The task is to find the pressure at which Ba3B2As4 (P2_12_12_1) has a lattice parameter a of 4.78 Å, to within 0.02 Å. Calculations with PBEsol, performed in the unnamed plane-wave code, provide the answer. Runs are available at 0, 2, 4 and 6 GPa and at no other settings.

At 2 GPa, the calculation yields 4.63 Å.

The value obtained so far is too low. Since pressure usually shortens the lattice parameters, the next run uses 0 GPa, which gives 4.77 Å. The result falls within the tolerance, and the search stops after two runs.